At which biaxial strain in the (0001) plane does the strain normal to the plane of VC (WC type) reach −0.96 %, within 0.09 %? WC calculations in SIESTA 5.4.2 are used to find out. No settings other than -2, -1, +1 and +2 % can be run.

We start at −2 % and obtain 0.94 %. The search moves to +1 %, because the value is too high and a crystal that is stretched in a plane usually gets thinner across it. The result there is −0.46 %. The last two runs, joined by a straight line, point to about +2.1 %. At +2 %, the nearest setting available, the result is −0.94 %. This is within the tolerance, so the search ends after three runs.